Calculations with MACE-MPA-0 in MACE 0.3.16 were used to determine at which pressure the maximum zone-centre phonon frequency without LO shift of LaGaO3 (cubic perovskite) came to 624 cm⁻¹, within 2 cm⁻¹. Runs were possible at 0, 2, 4 and 6 GPa and at no intermediate or further settings.

The first run, at 0 GPa, gave 611 cm⁻¹. Since the first run was at the limit of the range and gave too low a value, every remaining candidate lay on one side of it. The following run used 4 GPa and returned 637 cm⁻¹. A straight line through the last two runs reached the target at about 2.0 GPa. The nearest available setting was 2 GPa, which gave 624 cm⁻¹. Since this fell within the tolerance, the search stopped after three runs.

Each run described above appears in the table below, ordered by when it was made.

| pressure (GPa) | max. phonon at Γ, no LO shift (cm⁻¹) |
|---|---|
| 0 | 611 |
| 4 | 637 |
| 2 | 624 |